This search targets an ionisation energy of 6.129 eV, within 0.020 eV, for GeSnSe2S2 (single layer). The variable is the strain along a shortest lattice vector under uniaxial stress, and MS2 calculations in GPAW supply each value. The structures we use had previously been relaxed with a different method, r2SCAN. Only the settings -2, -1, 0, +1 and +2 % enter the calculations, so the answer must come from among them.

At -2 %, the first calculation yields 5.878 eV. Because the opening run already sits at the end of the range and falls short of the target, the search can only continue in one direction. The next run uses -1 % and yields 5.983 eV.

The linear estimate from the last two runs points to about +0.4 %. We run the nearest available setting, 0 %, and obtain 6.080 eV. We continue in the same direction to +1 %, since the last step did not go far enough. It gives 6.174 eV. Neither 0 % nor +1 % brings the result within the tolerance, although the target of 6.129 eV lies between their values. The search therefore reports +1 % as the closest, with 6.174 eV, and estimates from a straight line between the two that the target lies at about +0.5 %.